## Share of Mo replaced by W as a handle on the density of MoTe2 (P6_3/mmc)

We look for the share of Mo replaced by W at which MoTe2 (P6_3/mmc) has a density of 7.547 g/cm³, within 0.090 g/cm³, using rVV10 in the unnamed plane-wave code. We can run the calculations at 0, 25, 50, 75 and 100 %, and at no other settings.

At 50 %, the first result is 8.220 g/cm³. The result lies too high. A single run shows no direction, so we add one at 0 %, giving 7.311 g/cm³. The runs at 0 % and 50 % bracket the target. A run at 25 %, between the two, gives 7.765 g/cm³. There is no setting that works here. The target of 7.547 g/cm³ falls between the results for 0 % and 25 %, two neighbouring settings, and both miss it by more than the tolerance. 25 % is nearer, at 7.765 g/cm³. A straight-line estimate gives about 13 %.

Here is the full list of runs, kept in the order in which they were made.

\begin{tabular}{lr}
\hline
share replaced (\%) & density (g/cm³) \\
\hline
50 & 8.220 \\
0 & 7.311 \\
25 & 7.765 \\
\hline
\end{tabular}